## Selecting from crystals of space group I-4 a crystal with a wanted elastic constant C13

Problem: 8 crystals of space group I-4 are candidates for an elastic constant C13 of 141.01 GPa, within 4.00 GPa. We calculate them one by one with PET-OMAD-S+D3(BJ) in UPET 0.3.1.

From earlier calculations, the candidates have the following values of formation energy.

| candidate | formation energy (eV/atom) |
|---|---|
| Zn2SiGeP4 | -0.23 |
| BiPS4 | -0.35 |
| Mg2SiSnN4 | -0.94 |
| GaAg2BSe4 | -0.19 |
| Si5GeC4 | -0.04 |
| Zn2SiGeSb4 | 0.10 |
| Zn2SiGeAs4 | -0.10 |
| AlCuSi2N4 | -1.11 |

Guide: in earlier results for crystals of space group I-4, the elastic constant C13 is mostly lower where the formation energy is higher. Calculating GaAg2BSe4 first yields an elastic constant C13 of 63.64 GPa. To bring the value up, we choose a lower formation energy. Mg2SiSnN4 has -0.94 eV/atom and gives 139.14 GPa. Mg2SiSnN4 gives 139.14 GPa, close enough to 141.01 GPa. Two runs were needed.